To find which of 8 crystals of space group P3m1 that contain tellurium reaches a density of states near the Fermi level of 0.263 states/eV per atom within 0.030 states/eV per atom, we ran PBE+rVV10L calculations in VASP 6.6.1, one candidate at a time.

From earlier calculations we had the following values of volume per atom for the candidates.

| candidate | volume per atom (Å³) |
|---|---|
| ReWTe2Se2 | 22.8 |
| Nb2Te3Se | 25.8 |
| TiWTe2Se2 | 23.9 |
| GaGe2SbTe5 | 28.3 |
| IrTeO | 17.0 |
| TiTeO | 18.9 |
| PtSnTe4 | 28.6 |
| TaWTe2Se2 | 23.9 |

Earlier results for crystals of space group P3m1 that contain tellurium showed that those with a larger volume per atom mostly have a lower density of states near the Fermi level. This guided the choice of candidates.

First calculated was ReWTe2Se2, with a density of states near the Fermi level of 0.578 states/eV per atom.

Too high. The next candidate, GaGe2SbTe5, had a larger volume per atom of 28.3 Å³ and came out at 0.284 states/eV per atom.

So this was the crystal in question, found after two runs.